The task here is to pick out, from 13 crystals of space group P3m1 that contain selenium, one with a band gap of 0.31 eV to within 0.06 eV. The band gap is calculated one crystal after another, using LAK in VASP 6.6.1. These runs start from structures that r2SCAN had already relaxed.

Here is the known mean atomic mass for every candidate:

| candidate | mean atomic mass (u) |
|---|---|
| Cd4SeS3 | 78.10 |
| Hg4Te2SeS | 146.07 |
| ZnHgSe2 | 105.98 |
| CdHgSeS | 106.01 |
| ZnHgTeSe | 118.14 |
| Ca3SiSe | 45.46 |
| Hg3Se2S | 131.96 |
| Zn2Cd4Se5S | 83.94 |
| CdHgTeSe | 129.89 |
| Ge2SnTe2Se | 99.69 |
| Cd6SeS5 | 76.14 |
| MgCd7Se8 | 90.18 |
| MgCdSe2 | 73.66 |

Guide for the choice: in earlier results for crystals of space group P3m1 that contain selenium, those with a higher mean atomic mass mostly have a smaller band gap.

The first run is for CdHgSeS: 0.47 eV.

Too high. Going to a higher mean atomic mass, I picked ZnHgTeSe (118.14 u), which gives 0.32 eV.

This crystal fits the target of 0.31 eV. The search ends here.